### Search for a wanted minimum direct gap among crystals that contain lead

The goal is a minimum direct gap of 3.0 eV, within 0.1 eV, and the candidates are 10 crystals that contain lead. Calculations with r2SCAN+rVV10 in the unnamed code are done for one candidate at a time. Before these calculations, the structures were relaxed with PBE.

Below is a table of the candidates and their known mean atomic mass.

```
candidate	mean atomic mass (u)
TiSnPb2O6 (Pmm2)	68
SnPb4Te2Se3 (R3m)	144
SrAg4PbO4 (C2)	79
ZrTi2Pb3O9 (Cmm2)	64
TiSnPb2O6 (P4/mmm)	68
ZrSnPb2O6 (I4mm)	72
Sn4PbTe4Se (I4mm)	127
SnPbTe2 (C2/m)	145
PbSbClO2 (Cmcm)	79
Pb5Se3S2 (C2/m)	134
```

Since earlier results for crystals that contain lead mostly pair a higher mean atomic mass with a smaller minimum direct gap, the mean atomic mass of each candidate serves as a guide to its minimum direct gap.

Starting with Sn4PbTe4Se, the calculated minimum direct gap is 0.3 eV. Since the value is too low, the next choice is ZrTi2Pb3O9, with a lower mean atomic mass of 64 u. The result is 3.3 eV. Since the value is too high, the next choice is ZrSnPb2O6, with a higher mean atomic mass of 72 u. The result is 3.1 eV. This crystal meets the requirement, and the search ends here.